Our question: at what pressure does the density of Lu (hcp) reach 10.568 g/cm³, within 0.060 g/cm³? We answer it with PBEsol calculations in VASP. The answer must come from the settings we can actually run. Those are 0, 2, 4 and 6 GPa, and only those.

The first run is at 4 GPa. It gives 11.284 g/cm³. Physics tells us that pressure raises the density. The value is too high, so we step to 0 GPa. The result is 10.528 g/cm³. That is within the tolerance, so the search ends. An interpolation between runs puts exactly 10.568 g/cm³ at roughly 0.21 GPa.